This search covers 15 crystals of space group I4/mmm. The target is a Debye temperature of 534.1 K, within 20.0 K, and each candidate gets its own PET-OMAD-S run in UPET 0.3.1. The table lists the known mean atomic mass of every candidate.

```
candidate   mean atomic mass (u)
Ca4Bi2O                    84.90
AlAg8                      98.88
VRh8                       97.14
W2Ge3                     117.11
KLiO                       20.68
Hf2Au                     184.65
Ba3In2O5F2                 63.30
W3Ge4                     120.29
Sc4GaN5                    31.96
YSc2N3                     36.81
Sc2AlC2                    28.18
SrCd2Si2                   73.72
Pb4CCl4                   109.18
Y2InN3                     55.78
ZrPt2Si2                  107.51
```

Earlier results for crystals of space group I4/mmm show that a higher mean atomic mass mostly goes with a lower Debye temperature. This guides the choice. For W3Ge4, the first candidate, the Debye temperature is 418.1 K. That falls short. A lower mean atomic mass should help, so we take AlAg8 with 98.88 u. It yields 258.0 K. AlAg8 goes the wrong way, against the rule of thumb. The mean atomic mass alone does not decide the result. Since the result is too low, the next candidate has a lower mean atomic mass: YSc2N3, at 36.81 u, giving 769.5 K. Fitting a straight line to the last two results points to about 65.38 u in mean atomic mass. Among those left, Ba3In2O5F2 is nearest with 63.30 u. Its result is 313.1 K. A straight line through the last two results puts the target at a mean atomic mass of about 50.47 u. Of the remaining crystals, Y2InN3 comes nearest (55.78 u). It gives 540.4 K. This crystal is the one we were looking for.